Selecting a crystal from crystals that contain cadmium by its maximum atomic spin moment

The target is a maximum atomic spin moment of 4.38 μB, within 0.20 μB, and the candidates are 12 crystals that contain cadmium. Calculations with PBE in the unnamed code are run for one candidate after another. The table below lists the volume per atom of each candidate, taken from earlier calculations.

```
candidate,structure,volume per atom (Å³)
Pr3CdC,Pm-3m,25.742
EuCdTeS,R3m,27.922
MnCdTe2,R3m,34.027
Cd3CuO4,C2/m,12.719
ZnCdCu2F8,Cmme,12.057
CdCu2GeO4,P-3m1,13.720
CrCd2FePt2,R3m,20.007
Cd2Co3Cu3N2,P-4m2,11.896
Li2Mn3CdO8,R-3m,11.470
MnCdSe2,I4_1/amd,21.732
ZnCdCu2F8,I422,12.023
CdCo3O4,P3m1,12.909
```

Previous results for crystals that contain cadmium point to a common trend, in which candidates with a larger volume per atom mostly have a larger maximum atomic spin moment. This trend is used to pick the next candidate.

The first crystal to be calculated is Cd3CuO4, and the result is 0.56 μB.

Because the value is too low, the search turns to EuCdTeS, which has a larger volume per atom (27.922 Å³). The calculation gives 6.73 μB.

By a straight line through the two latest results, the target lies near a volume per atom of 22.132 Å³. So next is MnCdSe2, at 21.732 Å³: 4.26 μB.

This crystal is the one that was looked for, so the search ends here.